## Which of the crystals of four elements has the desired transverse speed of sound

This section searches 11 crystals of four elements for one with a transverse speed of sound of 4.634 km/s, to within 0.100 km/s. Candidates are calculated one at a time with PET-MAD-S 1.6 in UPET.

Earlier calculations give the mean nearest-neighbour distance for each candidate, as shown in the following table.

\begin{tabular}{lrr}
\hline
candidate & structure & mean nearest-neighbour distance (Å) \\
\hline
Cu4TeSeS2 & P3m1 & 2.28 \\
ZnSiSbAs & I2\_12\_12\_1 & 2.47 \\
ScAl2GaN4 & Pm & 1.92 \\
YSc4GaN6 & Cmmm & 2.22 \\
YAl2InN4 & P2/m & 2.14 \\
Cs2Rb2PCl & R-3m & 3.44 \\
Hf2Pt2SeS7 & Cm & 2.45 \\
Mg2Cd2TeS3 & Pm & 2.51 \\
SrZr2PbS6 & Pmm2 & 2.56 \\
Al4InSb2As3 & Cm & 2.52 \\
Ti2TaNbSi8 & Cm & 2.49 \\
\hline
\end{tabular}

The choice was guided by a trend seen in earlier results for crystals of four elements, namely that a larger mean nearest-neighbour distance mostly comes with a lower transverse speed of sound. As a starting point, SrZr2PbS6 is calculated, giving a transverse speed of sound of 2.101 km/s. With the result too low, ScAl2GaN4 is chosen next for its smaller mean nearest-neighbour distance of 1.92 Å. It gives 4.688 km/s. This crystal is therefore the one that was sought, found after two runs.